We look for the thickness of a film with (11-20) faces that brings the work function of Al3Ni (R-3m) to 4.230 eV, to within 0.010 eV, with PBE calculations run in VASP. Only 4.3, 5.7, 7.2 and 8.6 Å are available as settings for the runs.

We start at 8.6 Å and obtain 4.170 eV.

Since the first run, at an extreme setting, came out too low, the search can only move in one direction. 5.7 Å is next and yields 4.282 eV.

The target lies between the results at 5.7 Å and 8.6 Å, so the next run is at 7.2 Å: 4.232 eV.

That meets the target 4.230 eV within the tolerance. Search complete after three runs.